Search for the thickness of a film with (100) faces that brings the surface energy of Si2GeC (Pmn2_1) to 0.882 J/m², within 0.020 J/m². The values are calculated with PBEsol in Quantum ESPRESSO 7.5. Runs can be made only at 4.9, 6.6, 8.2 and 9.9 Å. Settings in between cannot be run.

First run: 8.2 Å, giving 0.811 J/m².

A second run is needed to find the direction, since the value is too low. At 9.9 Å it gives 0.691 J/m².

The step went the wrong way. At 6.6 Å, on the opposite side, the value is 0.871 J/m².

The result is close enough to the target 0.882 J/m². No further run is needed.

All runs are collected below. They appear in the order in which they were made.

```
thickness (Å)  surface energy (J/m²)
8.2                            0.811
9.9                            0.691
6.6                            0.871
```